Sought among 10 crystals that contain oxygen: a refractive index of 1.78, within 0.03. Candidates are calculated one at a time with PBEsol in the unnamed plane-wave code.

Below are the band gaps of all candidates, as calculated earlier.

| candidate | band gap (eV) |
|---|---|
| BaSO4 (Cmcm) | 5.7 |
| BaTiO3 (P4mm) | 1.8 |
| Hf3SnO8 (I-42m) | 3.7 |
| MgZnO2 (R3m) | 1.4 |
| CaCdC2O6 (R-3) | 3.6 |
| TiSn3O8 (Immm) | 1.9 |
| LaAlO3 (R-3c) | 3.9 |
| HgO (P3_221) | 1.4 |
| Lu3NbO7 (Cmcm) | 2.7 |
| CaZnC2O6 (R-3) | 4.1 |

Among crystals that contain oxygen, those with a larger band gap have mostly had a lower refractive index in earlier results, which guides the search. For MgZnO2, the first candidate, refractive index is 1.99. The value is above the target, so the next candidate has a larger band gap. This is Lu3NbO7 (2.7 eV), which gives 2.28. For Lu3NbO7 the value went the wrong way, so band gap is not the only factor. Continuing. To bring the result down, BaSO4 was tried, having a larger band gap of 5.7 eV. It gives 1.62. Since the result falls short, the next pick has a smaller band gap: CaZnC2O6 at 4.1 eV, yielding 1.77. The search ends with CaZnC2O6 at 1.77, meeting 1.78 after four runs.